The target is a mean nearest-neighbour distance of 2.417 Å ± 0.001 Å for Al8As5P3 (Pm). The strain along [001] under uniaxial stress is varied and each setting is evaluated with PET-OMat-S in UPET. Calculations are available only at the following settings: -3.6, -2.4, -1.2 and 0 %.

At 0 %, the initial calculation yields 2.425 Å. The current value is too high. Since stretching a crystal usually moves its atoms apart, the next run uses -2.4 % and gives 2.408 Å. A linear fit to the two most recent results places the target near -1.1 %. At -1.2 %, the nearest setting available, the result is 2.417 Å. This agrees with the target within the tolerance. The search ends after three runs.